Searching crystals that contain yttrium for a wanted band gap

I looked for a band gap of 2.2 eV, within 0.1 eV, among 9 crystals that contain yttrium. Each candidate was calculated in turn, using r2SCAN in the unnamed plane-wave code. The table lists the volume per atom of every candidate. These values come from earlier calculations.

| candidate | volume per atom (Å³) |
|---|---|
| YAuS2 (P3m1) | 24.40 |
| Y2InCu (P4/mmm) | 24.13 |
| Y2TaN3O (Immm) | 13.55 |
| La5YO9 (Cm) | 15.97 |
| YScGaN3 (C2/c) | 12.00 |
| La2YO2 (I4/mmm) | 29.46 |
| Y2S3 (P-3m1) | 23.51 |
| Y2Pt2O7 (Fd-3m) | 12.01 |
| Y4Se3 (R-3m) | 25.90 |

The choice follows a trend seen for crystals that contain yttrium: where the volume per atom is larger, the band gap is mostly smaller.

YAuS2 came first, with a result of 0.3 eV.

That falls short. A crystal with a smaller volume per atom should help, so I ran La5YO9, whose volume per atom is 15.97 Å³. It gave 4.3 eV.

The result was above the target. So I went to a larger volume per atom and chose Y2InCu (24.13 Å³). That gave 0.0 eV.

The value was too low, so the next candidate needed a smaller volume per atom. Y2S3 has 23.51 Å³. Its result was 2.2 eV.

That matches 2.2 eV within the tolerance. This is the one. It took four runs.